Runs with rev-vdW-DF2 in VASP are to find the pressure at which the lattice parameter a of InSe (P6_3/mmc) is 4.0359 Å, within 0.0030 Å. Runs are possible only at 0, 0.5, 1 and 2 GPa.

The first setting, 0 GPa, gives 4.0528 Å.

So far the value is too high. It is known that pressure usually shortens the lattice parameters, so the next run uses 0.5 GPa and gives 4.0347 Å. This is within tolerance, and the search ends after two runs.